# Which of the crystals that contain lead has the wanted formation energy

I was looking for one among 15 crystals that contain lead with a formation energy of -1.5017 eV/atom, to within 0.0900 eV/atom. Each candidate was calculated in turn in VASP 6.6.1 using PBE.

The table below gives the known mean atomic mass of each candidate.

| candidate | mean atomic mass (u) |
|---|---|
| ScPb2BiO6 (P4/mmm) | 76 |
| Pb3SeS2 (Imm2) | 127 |
| BaTiSnPbO6 (Imm2) | 61 |
| Cd2AgAuPb2 (F222) | 157 |
| MgZnPbN2 (P2/c) | 65 |
| SrRu2PbO6 (Imm2) | 59 |
| AuSi2Pb2 (Aea2) | 134 |
| SrPbP (P-6m2) | 109 |
| Ba2Ti3PbO9 (P3m1) | 51 |
| SrCaPb2O6 (P4/mmm) | 64 |
| LaMnPb2 (I4/mmm) | 152 |
| SiSn2Pb7 (R3m) | 172 |
| BaFe3Pb6 (Cmcm) | 155 |
| BaHgPbSe3 (P-6) | 130 |
| Zn6PbS7 (R3m) | 59 |

I relied on a trend seen in earlier results for crystals that contain lead: a higher mean atomic mass mostly came with a higher formation energy.

1. The first candidate was Ba2Ti3PbO9, and its formation energy came out as -2.8363 eV/atom.
2. The result fell short, so the next pick was SrPbP, which has a higher mean atomic mass (109 u). That gave -0.4361 eV/atom.
3. The last two points, on a straight line, pointed to a mean atomic mass of about 83 u. Among the remaining crystals, ScPb2BiO6 with 76 u was closest. It gave -1.5440 eV/atom.

That matched the target of -1.5017 eV/atom within the tolerance, which made this crystal the answer.